This study addressed the thickness of a film with (10-10) faces required for a band gap of 0.170 eV in InN (wurtzite), within 0.020 eV. The band gap was calculated with PBE using VASP. Only the settings 6.2, 9.3, 12.4 and 15.5 Å were available for the calculations.

The starting point was 12.4 Å, with a result of 0.228 eV. The result exceeded the target. Since one run could not indicate the direction, a further run followed at 9.3 Å, which gave 0.352 eV. The previous step moved away from the target. A run on the opposite side, at 15.5 Å, yielded 0.163 eV. The result was accordingly accepted as matching the target of 0.170 eV, and the search was stopped.